Finding the biaxial strain in the (001) plane that sets the minimum direct gap of ZnAl2O4 (spinel)

For ZnAl2O4 (spinel), the biaxial strain in the (001) plane is changed until the minimum direct gap is 3.944 eV, within 0.020 eV. All runs are done with PBE in VASP. Only the values -3, -1.5, 0, +1.5 and +3 % can be sampled in the calculations.

At -3 %, the first run gives 4.028 eV. Run one used the outermost setting, and the value came out too high. The remaining settings are all on one side. The search moved to 0 %. This run gave 3.840 eV. A linear estimate from the last two runs puts the target near -1.7 %. The closest setting is -1.5 %. It gives 3.935 eV. With 3.935 eV at -1.5 %, the target of 3.944 eV is met. In total, three runs were made.